## On the strain along [010] under uniaxial stress required for a given density in MoPb2O5 (C2/m)

The aim is to find the strain along [010] under uniaxial stress at which MoPb2O5 (C2/m) has a density of 6.948 g/cm³, to within 0.006 g/cm³. Calculations were carried out with r2SCAN in VASP 6.6.1. The available settings are limited to -2, -1, 0, +1 and +2 %.

At 0 %, the initial calculation yields 7.008 g/cm³.

So far the value is too high. It is known that stretching a crystal usually lowers its density. The search therefore continues with +2 %, and the result is 6.949 g/cm³. This value meets the target within the tolerance, and the search is therefore complete.